For GaP (zinc blende), the strain along [111] under uniaxial stress was sought at which the transverse strain equals 0.349 % to within 0.040 %, using SIESTA with PBE. Only the settings -2, -1, +1 and +2 % can be used for the runs.

The first setting tested was +2 %, giving -0.358 %.

It is known that a crystal that is stretched in one direction usually shrinks across it. Because the current value is too low, -1 % was chosen next, and it yielded 0.165 %.

From a straight line through the last two points, the target is expected at approximately -2.1 %, so the nearest available setting, -2 %, was used next, giving 0.352 %.

The required value of 0.349 % is reproduced within the tolerance. No further settings were tried.

All runs described above are listed in the following table in the order in which they were carried out.

| strain (%) | transverse strain (%) |
|---|---|
| 2 | -0.358 |
| -1 | 0.165 |
| -2 | 0.352 |